### Finding the biaxial strain in the (001) plane at which ZrHfTi2Si4 (Pm) reaches a target density

At which biaxial strain in the (001) plane does ZrHfTi2Si4 (Pm) attain a density of 6.16 g/cm³ within 0.01 g/cm³? I address this question with PBE in Quantum ESPRESSO 7.5. Calculations were feasible at -1, -0.5, 0, +0.5 and +1 % and at no other setting.

I start at +0.5 % and obtain 6.06 g/cm³. At this point my result was too low. It is known that stretching a crystal usually lowers its density, so the next setting I chose was 0 %, and it yielded 6.09 g/cm³. The last two runs, joined by a straight line, put the target at roughly -1.17 %. At -1 %, the nearest available setting, I find 6.16 g/cm³. This matches the target of 6.16 g/cm³ within the tolerance, so I stopped the search after three runs.